### CrAgP2Se6 (single layer): adjusting strain along the line at right angles to a shortest lattice vector under uniaxial stress to reach a chosen band gap

The question here is which strain along the line at right angles to a shortest lattice vector under uniaxial stress gives CrAgP2Se6 (single layer) a band gap of 1.790 eV, within 0.006 eV. We calculate the band gap with HSE06, using VASP 6.6.1. The calculations use crystal structures that we relax beforehand with PBEsol. For this question, the available settings are 0, +1.2, +2.4 and +3.6 %, and we cannot compute any values in between.

At 0 %, our first run yields 1.860 eV. I start at one end of the range, and the result is too high. This leaves settings on one side only. With +1.2 %, the value becomes 1.823 eV. Drawing a straight line through the last two results, we place the target at about +2.3 %. At +2.4 %, the nearest setting we can use, the result is 1.786 eV. The search stops here, with three runs in total, because this value matches 1.790 eV closely enough.